Search over biaxial strain in the (0001) plane for a target mean nearest-neighbour distance of LaFe3Si2 (P6/mmm)

Task: find the biaxial strain in the (0001) plane at which LaFe3Si2 (P6/mmm) has a mean nearest-neighbour distance of 2.5412 Å ± 0.0010 Å, using rSCAN in VASP. No setting other than -2.4, -1.2, 0, +1.2 and +2.4 % can be run.

We start at +2.4 % and obtain 2.5440 Å. The current result is too high. Because stretching a crystal usually moves its atoms apart, the step goes to +1.2 %. It gives 2.5432 Å. The target is still not reached after a step in the right direction, so the next run is at -1.2 %: 2.5320 Å. The next run, at 0 %, lies inside the bracket formed by -1.2 % and +1.2 %, which contains the target. It gives 2.5383 Å. No setting reaches the target 2.5412 Å within the tolerance. The target lies between the results for the neighbouring settings 0 % and +1.2 %, and the closer one is +1.2 % with 2.5432 Å. Linear interpolation puts the target at about +0.7 %.